Here is how I found the biaxial strain in the (001) plane at which Ti4Si3Ge (P2/m) has a volume per atom of 14.44 Å³, to within 0.04 Å³. All runs were done with PBEsol in VASP. Bear in mind that the calculations can be set up at -1.2, 0, +1.2 and +2.4 % and at no other settings.

My starting point was +2.4 %, and the result there was 14.93 Å³. The value so far was too high, and since stretching a crystal usually gives it more volume, the next setting had to lie on the side that corrects this. I chose +1.2 %, which gave 14.75 Å³. The last two runs, joined by a straight line, point to about −0.9 %. I ran the nearest setting available, −1.2 %, which came out at 14.36 Å³. With the target somewhere between the results at −1.2 % and +1.2 %, I chose 0 %, between the two, and obtained 14.55 Å³. No setting reached the target in the end. −1.2 % and 0 % are neighbours among the available settings, and 14.44 Å³ lies between their results, yet neither result falls within the tolerance. The closer of the two is −1.2 %, with 14.36 Å³, and a straight line between them reaches the target at about −0.7 %.